Which of 16 crystals that contain magnesium has a formation energy of -2.732 eV/atom, within 0.100 eV/atom? We answer this one candidate at a time. Each calculation uses SCAN in VASP 6.6.1.

The mean nearest-neighbour distance of every candidate is known from earlier calculations. It is shown below.

| candidate | structure | mean nearest-neighbour distance (Å) |
|---|---|---|
| MgZn3O4 | Amm2 | 1.94 |
| SrMg2InGe | I4mm | 2.88 |
| Mg7CdSi4 | P-43m | 2.73 |
| Mg6SbAs3 | R-3m | 2.67 |
| SrMg2AlIn | I4mm | 2.92 |
| MgPb3Se4 | Pm-3m | 3.01 |
| MgTiAl2O6 | P4/mmm | 1.93 |
| LaYMgO4 | I4mm | 2.07 |
| MgBi2O6 | P-42_1m | 2.06 |
| MgSnO3 | cubic perovskite | 2.15 |
| Mg4AsBr5 | P-62m | 2.59 |
| MgCd7Si4 | P-43m | 2.75 |
| Mg2PCl | P3m1 | 2.49 |
| Mg3ZnN | Pm-3m | 2.29 |
| Mg4HfSiO8 | F-43m | 1.86 |
| Mg2CdCu | Heusler | 2.83 |

We limit the rule to crystals that contain magnesium. For these, earlier results show that a larger mean nearest-neighbour distance mostly means a higher formation energy. The next candidate is chosen accordingly.

1. The first calculation is for Mg2PCl. It yields -1.259 eV/atom.
2. The result lies above the target. So we move to a smaller mean nearest-neighbour distance. MgZn3O4, with 1.94 Å, gives -1.954 eV/atom.
3. Too high. The next candidate needs a smaller mean nearest-neighbour distance. We take Mg4HfSiO8, at 1.86 Å. The result is -3.217 eV/atom.
4. A straight line through the last two results puts the target at a mean nearest-neighbour distance of about 1.89 Å. Among those left, MgTiAl2O6 comes nearest, at 1.93 Å. It gives -2.702 eV/atom.

This matches the target of -2.732 eV/atom. The crystal sought is found after four runs.